# Search over strain along [0001] under uniaxial stress for the minimum optical phonon frequency of NaScO2 (R-3m)

The question is which strain along [0001] under uniaxial stress brings the minimum optical phonon frequency of NaScO2 (R-3m) to 152 cm⁻¹, within 1 cm⁻¹. It is answered with PBE in VASP. The data set covers -2.4, -1.2, 0, +1.2 and +2.4 % and no other settings.

First run: at 0 %, 159 cm⁻¹. The result is above the target. A second run at -2.4 % shows the direction. It gives 173 cm⁻¹. A straight line through the last two runs reaches the target at about +1.2 %. The nearest available setting is +1.2 %. It gives 152 cm⁻¹. The result is within the tolerance, so no further run is needed.